Finding a crystal with the right electron affinity among films that contain aluminium

Which of these 8 films that contain aluminium has an electron affinity of 4.5 eV? We accept anything within 0.1 eV and check candidates one by one with PBE calculations in VASP. Earlier calculations give us the band gap of every candidate, as listed here:

```
candidate         crystal structure    film  band gap (eV)
AlInHgO4(11-20)                 R3m   5.0 Å           1.70
AlInCu2O4(10-10)              P-3m1  13.5 Å           0.35
GaAlSb2(11-20)                 P3m1   8.8 Å           0.96
Al6Sb2AsP3(100)                  C2   6.1 Å           0.43
TaAlO4(110)                    C2/m   3.6 Å           4.17
AlGa3As2P2(010)                  Cm   8.0 Å           1.21
Al4C3(11-20)                   R-3m   6.7 Å           1.45
AlGa2As3(100)                  Imm2   4.1 Å           1.71
```

To choose the next candidate, we lean on earlier results for films that contain aluminium, which show that those with a larger band gap mostly have a smaller electron affinity. The first candidate is AlGa2As3(100), which gives 3.6 eV. This is below the target. The next crystal is AlInCu2O4(10-10), whose band gap of 0.35 eV is smaller. It gives 4.6 eV. So this crystal is the one we wanted, and we are done.